Crystals of space group R3m: finding a match for a target formation energy

Out of 12 crystals of space group R3m, which one has a formation energy of -1.950 eV/atom, within 0.100 eV/atom? We calculate formation energy one candidate at a time with SevenNet-0 in SevenNet 0.13.0.

The table below collects the volume per atom of the candidates, as found in earlier calculations.

| candidate | volume per atom (Å³) |
|---|---|
| CuPSe2 | 22.80 |
| LiZn5O3F5 | 11.97 |
| Hf4TiCN4 | 11.40 |
| AlBiO3 | 11.46 |
| HfTiC | 15.21 |
| BaHfO2 | 20.51 |
| In2AsP | 27.90 |
| Al4SbAs2P | 24.20 |
| Mg2Zn3O5 | 12.36 |
| Si5Ge2Pb | 23.58 |
| MgZnS2 | 21.62 |
| Ca2ZrTiO6 | 13.29 |

In crystals of space group R3m, the trend from earlier results is that the formation energy is mostly higher where the volume per atom is larger. We'll let that guide the choice.

1. Our first calculation is for AlBiO3, and it gives -2.112 eV/atom.
2. Since the result is below the target, we pick Mg2Zn3O5 with its larger volume per atom of 12.36 Å³. That gives -1.941 eV/atom.

This one meets the target of -1.950 eV/atom within the tolerance, which makes it the crystal we were after.